**A target minimum direct gap among crystals that contain aluminium**

Question: which of 12 crystals that contain aluminium has a minimum direct gap of 1.95 eV, within 0.09 eV? The minimum direct gap is calculated with PBE in VASP, one candidate at a time. The formation energy of each candidate is known from earlier calculations and listed below.

| candidate | formation energy (eV/atom) |
|---|---|
| GaAlSb2 (Pmc2_1) | -0.144 |
| AlBiO3 (R3m) | -2.076 |
| Al3BiO6 (R3) | -2.428 |
| La2YAlO6 (P4/mmm) | -3.099 |
| Sc2AlGa3N6 (P2/m) | -0.759 |
| LiHf2AlO6 (Pmm2) | -2.902 |
| Sc5AlIn2N8 (P3m1) | -1.158 |
| Al2GaIn2N5 (R3m) | -0.507 |
| AlGaIn2AsP3 (Pmm2) | -0.337 |
| AlAgSeS (I2_12_12_1) | -0.687 |
| AlGaAg2O4 (P-6m2) | -1.600 |
| Al2SiO5 (Pnma) | -2.943 |

For crystals that contain aluminium, a higher formation energy has mostly gone with a smaller minimum direct gap in earlier results, and the choice follows this.

The first candidate is Al3BiO6. Its minimum direct gap comes out as 2.81 eV. Since the value is too high, the next candidate has a higher formation energy: AlGaAg2O4, with -1.600 eV/atom. Result: 1.90 eV. That is the crystal we were looking for, found after two runs.